Using r2SCAN+D3(BJ) in VASP, I calculate the volume per atom of one candidate at a time until one of 13 crystals of space group C2 reaches 28.59 Å³, within 0.40 Å³.

For every candidate I already know the mean atomic mass, as the following table shows.

```
candidate   mean atomic mass (u)
Te2Se                      111.4
K2Hg3Ge2S8                  72.1
TeSe                       103.3
Te5Se                      119.5
MnH4SCl2O                   19.8
TiZnAs2S8                   43.3
VAgP2Se6                    69.5
ZnGeCl6                     43.8
K2Hg3Sn2S8                  78.3
NaSbP2Se6                   68.1
NbI2O                       90.7
BiSbTe2Se                  133.0
K2Hg3Si2S8                  66.2
```

Among crystals of space group C2, a higher mean atomic mass mostly goes with a larger volume per atom, as earlier results show. This tells me which candidate to try.

The first candidate is VAgP2Se6. Its volume per atom comes out as 23.14 Å³.

That is too low, so I turn to a crystal with a higher mean atomic mass: TeSe, whose mean atomic mass is 103.3 u. It gives 30.31 Å³.

Fitting a straight line through the two latest results, I estimate a mean atomic mass of about 95.2 u. No remaining crystal is closer than NbI2O, with 90.7 u, which gives 27.19 Å³.

The search ends without a match. The rule that guided it, together with the results so far, places the wanted mean atomic mass between 90.7 u and 103.3 u, and I have no untried candidate in that interval. Of the crystals I computed, NbI2O came closest at 27.19 Å³.